**Finding the biaxial strain in the (010) plane that gives Al3In3As2P4 (Cm) a target minimum direct gap**

Here I determine, with PBEsol calculations in VASP 6.6.1, the biaxial strain in the (010) plane at which Al3In3As2P4 (Cm) has a minimum direct gap of 1.34 eV within 0.02 eV. Only the settings -0.8, 0, +0.8 and +1.6 % can be calculated here.

At +0.8 %, the first result is 1.21 eV. The value is too low. With only one run the direction is unknown, so I try +1.6 % next, which gives 1.08 eV. The last two runs, joined by a straight line, point to about 0.00 %. I take 0 % as the nearest setting and obtain 1.34 eV. This falls within the tolerance, so I ended the search.

For reference, here are all of these runs in the order in which I carried them out.

<table>
<tr><th>strain (%)</th><th>minimum direct gap (eV)</th></tr>
<tr><td>0.8</td><td>1.21</td></tr>
<tr><td>1.6</td><td>1.08</td></tr>
<tr><td>0</td><td>1.34</td></tr>
</table>